The question is which thickness of a film with (11-20) faces gives KBrO3 (R3m) an ionisation energy of 6.85 eV, to within 0.01 eV, and it is answered by r2SCAN+D3(BJ)-ATM calculations in the unnamed plane-wave code. Calculations are available only at 8.9, 11.8, 14.8 and 17.8 Å, so the answer has to be chosen from among these settings.

Starting at 14.8 Å, the result is 6.72 eV. This is too low, and with a single run it is not clear which way to go, so a second run is made at 17.8 Å. It gives 6.66 eV. Since the last step made things worse, we move to 11.8 Å on the opposite side instead. The result is 6.77 eV. The value moved the right way but not far enough. A run further on, at 8.9 Å, gives 6.85 eV. That is close enough to the target, and the search is complete after four runs.